**Finding a target ionisation energy among films with (11-20) faces that contain selenium**

Among 13 films with (11-20) faces that contain selenium, one with an ionisation energy of 4.75 eV, within 0.08 eV, was sought. Each candidate was calculated in turn with LAK in VASP 6.6.1. The crystal structures had been relaxed with PBE before these calculations. Before the search, the band gap of each candidate was already known from earlier calculations:

| candidate | crystal structure | film | band gap (eV) |
|---|---|---|---|
| CdPbTeSe(11-20) | R3m | 8.7 Å | 2.09 |
| Cd2TeSe(11-20) | P3m1 | 11.3 Å | 1.73 |
| TlBiSe2(11-20) | R-3m | 10.8 Å | 0.40 |
| MgZnSe2(11-20) | R3m | 8.3 Å | 2.98 |
| NaBiSeS(11-20) | R3m | 8.3 Å | 2.10 |
| Mg4CdSe5(11-20) | R3m | 4.3 Å | 3.29 |
| SrSnSe2(11-20) | R-3m | 8.8 Å | 1.85 |
| SnPb2Se2S(11-20) | P3m1 | 8.6 Å | 1.31 |
| SnPbTeSe(11-20) | R3m | 8.9 Å | 1.13 |
| NaBiTeSe(11-20) | R3m | 6.5 Å | 0.82 |
| MgCdSeS(11-20) | R3m | 8.4 Å | 2.83 |
| Pb2TeSe(11-20) | R-3m | 9.0 Å | 1.37 |
| Pb2SeS(11-20) | R-3m | 8.6 Å | 1.67 |

In earlier results for films with (11-20) faces that contain selenium, those with a larger band gap mostly also had a higher ionisation energy, and this trend guided the search.

1. The first candidate was TlBiSe2(11-20), with an ionisation energy of 4.58 eV.
2. Since the value was too low, NaBiTeSe(11-20) was calculated next, as its band gap of 0.82 eV was larger. The result was 4.78 eV.

With this, the crystal matching 4.75 eV had been found, after two runs.